Goal: a mean nearest-neighbour distance of 2.50 Å, within 0.03 Å, among 9 crystals of space group Fmm2. Method HSE06, program VASP 6.6.1, one crystal per run. Known mean atomic mass for all candidates:

| candidate | mean atomic mass (u) |
|---|---|
| Cu2HgSnTe4 | 120 |
| Na4PC4N3 | 18 |
| Na4P3C4N | 21 |
| Cu2HgSnSe2S2 | 84 |
| GaAgHg2Se2S2 | 100 |
| Ga6Cu2AsP3Te4 | 76 |
| Na2HgSnTe2S2 | 86 |
| Ga6Cu2As3PTe4 | 82 |
| CdCu2SnSe2S2 | 73 |

The choice of candidates relies on earlier results for crystals of space group Fmm2, in which a higher mean atomic mass has mostly come with a larger mean nearest-neighbour distance. Start with CdCu2SnSe2S2: 2.41 Å. This is too low, so the next candidate has a higher mean atomic mass: Ga6Cu2As3PTe4, with 82 u. It gives 2.49 Å. That meets the target of 2.50 Å, so this crystal is the one looked for. Stopped after two runs.